**Searching over the biaxial strain in the (11-20) plane for a target volume per atom in Ti2SiN (R-3m)**

Using VASP with r2SCAN, we search for the biaxial strain in the (11-20) plane at which the volume per atom of Ti2SiN (R-3m) equals 12.87 Å³ within 0.02 Å³. Calculations are possible at 0, +0.75, +1.5 and +2.25 %, but not at any setting in between.

At 0 %, the first calculation gives 12.55 Å³. The value so far is too low. Since stretching a crystal usually gives it more volume, the next setting should be +0.75 %, which gives 12.66 Å³.

A straight line through the last two runs reaches the target at about +2.18 %. The nearest available setting is +2.25 %, which gives 12.88 Å³. The target of 12.87 Å³ is met within the tolerance, and the search ends here.